## Finding a crystal with the required transverse speed of sound among crystals of space group Amm2

Find which of 11 crystals of space group Amm2 has a transverse speed of sound within 0.1 km/s of 3.2 km/s. Each candidate is calculated in turn, using PET-OMat-S in UPET 0.3.1.

The candidates and their volumes per atom, as found in earlier calculations, are given in the table.

```
candidate     volume per atom (Å³)
Ta6ZnBeGa2                   16.14
WGeO5                        13.02
Ga2In2SbP3                   25.82
IrMoO5                       13.38
Sr2VSbO6                     16.18
TiWSi4                       14.17
TaRe2WP4                     14.71
In4SbAs2P                    30.54
Al5CoNiPt2Ru                 13.34
TaW2CN2                      10.67
Mg7ZnTe2Se6                  28.23
```

Earlier results for crystals of space group Amm2 show that those with a larger volume per atom mostly have a lower transverse speed of sound. This guides the choice.

Starting with IrMoO5, the calculated transverse speed of sound is 3.5 km/s. Since the value exceeds the target, we choose a larger volume per atom: Sr2VSbO6 (16.18 Å³), which gives 2.7 km/s. A straight line through the last two results puts the target at a volume per atom of about 14.43 Å³. Of those left, TiWSi4 is nearest (14.17 Å³) and gives 3.2 km/s. The result agrees with the target of 3.2 km/s within the tolerance, so this is the crystal sought.